Tuning the mean nearest-neighbour distance of InAlSb2 (P-4m2) by pressure

The question is: what pressure brings the mean nearest-neighbour distance of InAlSb2 (P-4m2) to 2.70 Å, to within 0.01 Å? The calculations use MACE-MPA-0+D3(BJ) in MACE 0.3.16. The available settings are 0, 2, 4 and 8 GPa. Values between them cannot be run.

The first setting tried is 4 GPa, which gives 2.65 Å. At this point the result is too low. It is known that pressure usually brings the atoms closer together. Applying this, the next setting is 2 GPa, and the run gives 2.67 Å. A linear estimate from the last two runs puts the target near −1.0 GPa. We use the closest available setting, 0 GPa. It gives 2.70 Å. The result meets the target of 2.70 Å within the tolerance. The search stops here.

All runs from this section are collected in the following table, in the order they were carried out.

| pressure (GPa) | mean nearest-neighbour distance (Å) |
|---|---|
| 4 | 2.65 |
| 2 | 2.67 |
| 0 | 2.70 |